This part of the data set records a search for the strain along [001] under uniaxial stress that brings the volume per atom of Co2NiPt (Cmmm) to 12.18 Å³, to within 0.01 Å³, using calculations with PET-OMat-S in UPET 0.3.1. Calculations in this data set can be run only at -2.25, -1.5, -0.75 and 0 %, and no intermediate settings are available.

At 0 %, the starting point, the calculation yields 12.27 Å³. The value so far was too high, and since stretching a crystal usually gives it more volume, the search moved to -1.5 %, which gave 12.18 Å³. The result falls within the tolerance around the target 12.18 Å³, which ended the search after two runs.